This section asks which biaxial strain in the (10-10) plane gives Li7NbO6 (R3) a density of 2.999 g/cm³, within 0.006 g/cm³. Each run is a PBEsol calculation in VASP. Runs can be carried out at 0, +1, +2 and +3 % but not in between or beyond these settings.

A first calculation at 0 % yields 3.078 g/cm³. It is well established that stretching a crystal usually lowers its density. With the current value too high, the sensible next choice is +2 %, and it yields 3.002 g/cm³. At +2 % the result of 3.002 g/cm³ is close enough to 2.999 g/cm³, so we stop here after two runs.